Which strain along [100] under uniaxial stress yields the wanted uniaxial stress for Sr4In2PN (Amm2)

The uniaxial stress of Sr4In2PN (Amm2) should come to 1.08 GPa, within 0.10 GPa. The strain along [100] under uniaxial stress that achieves this is sought with PET-OMAD-S in UPET 0.3.1. Runs are possible only at -2, -1, +1 and +2 %.

Starting at -2 % yields -1.13 GPa. Current value: too low. It is known that more stretching needs more tensile stress. Accordingly, -1 % comes next and gives -0.56 GPa. The last two results, joined by a straight line, point to about +1.9 %. At +2 %, the closest setting, the value is 1.08 GPa. This lies within the tolerance. Done in three runs.

Listed here in chronological order are all the runs just described.

| strain (%) | uniaxial stress (GPa) |
|---|---|
| -2 | -1.13 |
| -1 | -0.56 |
| 2 | 1.08 |